The aim was to find which of 13 crystals of space group P4/mmm that contain sulfur had a Young's modulus of 80 GPa, within 4 GPa. The Young's modulus was calculated for one candidate at a time with PET-OMat-S in UPET.

Values of the volume per atom were available from earlier calculations for all candidates. They are collected in the table below.

```json
[
  {"candidate": "Pb2TeS", "volume per atom (Å³)": 31.54},
  {"candidate": "Al2TeS", "volume per atom (Å³)": 21.81},
  {"candidate": "MgPbSeS", "volume per atom (Å³)": 24.60},
  {"candidate": "NaVSO2", "volume per atom (Å³)": 13.72},
  {"candidate": "PrMnSO2", "volume per atom (Å³)": 15.14},
  {"candidate": "PrVSO2", "volume per atom (Å³)": 15.31},
  {"candidate": "Sn2Pb2TeSe2S", "volume per atom (Å³)": 29.72},
  {"candidate": "Cd4Te2SeS", "volume per atom (Å³)": 25.77},
  {"candidate": "Ge2SeS", "volume per atom (Å³)": 21.52},
  {"candidate": "Sn3PbSeS3", "volume per atom (Å³)": 26.27},
  {"candidate": "Na4Ca2CS2", "volume per atom (Å³)": 23.08},
  {"candidate": "BePbS2", "volume per atom (Å³)": 21.10},
  {"candidate": "GaTlSeS", "volume per atom (Å³)": 23.59}
]
```

Earlier results for crystals of space group P4/mmm that contain sulfur showed that those with a larger volume per atom mostly had a lower Young's modulus. This guided the choice of candidates. The search began with Pb2TeS, whose Young's modulus came out as 59 GPa. This was too low, so a crystal with a smaller volume per atom came next: Sn2Pb2TeSe2S, with a volume per atom of 29.72 Å³. It gave 56 GPa. Sn2Pb2TeSe2S did not follow the rule of thumb, and its result lay further from the target. The volume per atom was thus not all that counted, and the search went on. Being too low, this pointed to a crystal with a smaller volume per atom. The choice was Sn3PbSeS3, with 26.27 Å³, and it gave 64 GPa. A linear estimate from the last two results placed the target near a volume per atom of 19.37 Å³. The closest remaining candidate was BePbS2, at 21.10 Å³, which gave 84 GPa. With this, the crystal matching 80 GPa had been found, after four runs.